## Among crystals that contain potassium, one crystal with the wanted formation energy

Here, 11 crystals that contain potassium are candidates for a formation energy of -2.36 eV/atom, with a tolerance of 0.10 eV/atom. Their formation energies are calculated singly with PBE, run in the unnamed code, until one fits.

The following table gives the mean nearest-neighbour distance for every candidate, taken from earlier calculations.

| candidate | mean nearest-neighbour distance (Å) |
|---|---|
| KScZr2O6 (P4/mmm) | 2.20 |
| KTa2AgO6 (P4/mmm) | 2.17 |
| KMnP2S7 (C2) | 2.19 |
| KSc2TaO6 (P4mm) | 2.08 |
| K2SiPbTe4 (C2/m) | 3.04 |
| K2Na2GeSe4 (Fddd) | 2.71 |
| K4Na2Al2AsP3 (Cm) | 2.81 |
| K2BaSi4 (Ima2) | 2.81 |
| K2OsMoO6 (P4/mmm) | 2.11 |
| KIn2AgTe4 (I-4) | 2.91 |
| CsKPtBr3Cl3 (R3m) | 2.68 |

The choice of candidates is guided by a trend seen in earlier results for crystals that contain potassium, in which a larger mean nearest-neighbour distance is mostly accompanied by a higher formation energy.

1. For K4Na2Al2AsP3, the first crystal examined, the result is -0.57 eV/atom.
2. Too high, then. Moving to a smaller mean nearest-neighbour distance leads to KTa2AgO6 (2.17 Å), for which the calculation returns -2.31 eV/atom.

The result identifies this crystal as the one sought, which concludes the search.